I searched for the pressure at which the lattice parameter a of KH (rock salt) comes to 5.44 Å, with a tolerance of 0.02 Å, running PET-OMAD-S in UPET. Runs are only possible at 0, 1.5, 3 and 6 GPa, so I'll stick to those.

At 0 GPa the first calculation gives 5.61 Å. The current value is too high. I went to 3 GPa because pressure usually shortens the lattice parameters, and that run returned 5.33 Å. Linearly, the last two runs point to about 1.8 GPa. I used 1.5 GPa, the nearest available setting, which comes out at 5.44 Å. That falls inside the tolerance, and the search took three runs in total.